## Selecting from crystals of space group Pm by density

Which of 13 crystals of space group Pm has a density of 5.84 g/cm³, within 0.10 g/cm³? The density is calculated with PET-MAD-S 1.6 in UPET 0.3.1, one candidate at a time. Listed below: the known mean atomic mass of all candidates.

| candidate | mean atomic mass (u) |
|---|---|
| Y2GaBN4 | 39.3 |
| HfSi4GeN8 | 34.0 |
| Bi4SeS3I4 | 126.6 |
| Al6As5P | 47.3 |
| Ta2WMoCN | 111.3 |
| TaNbSb2O10 | 48.4 |
| Sn2Te2SeS | 100.6 |
| Mg4Te2SeS | 57.9 |
| Si3GeSnC3 | 39.0 |
| TaNbBi2O10 | 60.8 |
| CsRbGe2Cl6 | 57.6 |
| Ga6In2As5N3 | 66.5 |
| Si5SnN8 | 26.5 |

Among crystals of space group Pm, earlier results show that a higher mean atomic mass mostly goes with a higher density, and the choice follows this.

For Bi4SeS3I4, the first candidate, the density is 6.34 g/cm³. That is too high, so a crystal with a lower mean atomic mass is next: Ta2WMoCN, whose mean atomic mass is 111.3 u. It gives 14.31 g/cm³. Contrary to the rule of thumb, Ta2WMoCN takes the result away from the target, showing that mean atomic mass is not the whole story. Searching continues. With the value too high, Si5SnN8 is tried next for its lower mean atomic mass of 26.5 u. Result: 3.90 g/cm³. Linear estimate: a mean atomic mass near 42.3 u. The closest remaining candidate is Y2GaBN4 at 39.3 u, which yields 5.37 g/cm³. Drawing a straight line through the last two points suggests a mean atomic mass of roughly 43.4 u, so Al6As5P (47.3 u) is next. It gives 3.49 g/cm³. Against expectation, Al6As5P lands further from the target. Clearly mean atomic mass alone does not decide, and the search continues. With the value too low, Ga6In2As5N3 is tried next for its higher mean atomic mass of 66.5 u. Result: 5.84 g/cm³. With a result matching 5.84 g/cm³, this crystal is the one looked for. It took six runs.